The task is to identify which of 10 crystals of space group P4/mmm that contain hydrogen has a longitudinal speed of sound of 6.69 km/s, within 0.10 km/s. The longitudinal speed of sound is calculated for one candidate at a time with PBEsol in VASP.

The table below lists the mean nearest-neighbour distance of each candidate, as known from earlier calculations.

```
candidate  mean nearest-neighbour distance (Å)
LuTiH4                                   1.966
Li2HI                                    2.657
KNaH2                                    2.630
ScH2F                                    1.952
TiNbH4                                   1.912
Na2HF                                    2.343
K2HF                                     2.705
Cs2HF                                    3.031
HfTiH4                                   1.943
Zn2AsH                                   2.142
```

Earlier results for crystals of space group P4/mmm that contain hydrogen show that those with a larger mean nearest-neighbour distance mostly have a lower longitudinal speed of sound. This guides the choice of the next candidate.

The first candidate is HfTiH4, whose longitudinal speed of sound comes out as 4.92 km/s.

To raise the result, the next crystal has a smaller mean nearest-neighbour distance: TiNbH4, at 1.912 Å. Its calculation gives 6.71 km/s.

The search is therefore complete, with this crystal as the result after two runs.